We look for the strain along [010] under uniaxial stress that brings the density of ZrHfN2 (Pmmn) to 10.427 g/cm³ (tolerance 0.007 g/cm³), calculating with PBE in VASP. Settings available for runs: -2.25, -1.5, -0.75 and 0 %. Intermediate values are not covered.

Starting at -2.25 %, the result is 10.524 g/cm³.

The value so far is too high. Since stretching a crystal usually lowers its density, the next setting is -1.5 %, which gives 10.474 g/cm³.

A straight line through the last two runs reaches the target at about -0.79 %. The nearest available setting is -0.75 %, which gives 10.425 g/cm³.

The result lies within the tolerance, and the search ends after three runs.